This search concerns MnFeNi6 (P4/mmm): which strain along [001] under uniaxial stress gives a mean nearest-neighbour distance of 2.4815 Å, within 0.0010 Å? Each run is a PBE calculation in VASP 6.6.1. Only the settings 0, +1.2, +2.4 and +3.6 % are available, so the search is limited to these values.

At 0 %, the first result is 2.4987 Å.

The value from the first run, made at the extreme setting, is too high. With only one direction left, we take +1.2 % next. The result is 2.4905 Å.

A straight line through the last two runs reaches the target at about +2.5 %. The nearest available setting is +2.4 %, which gives 2.4816 Å.

That is within the tolerance, and the search ends after three runs.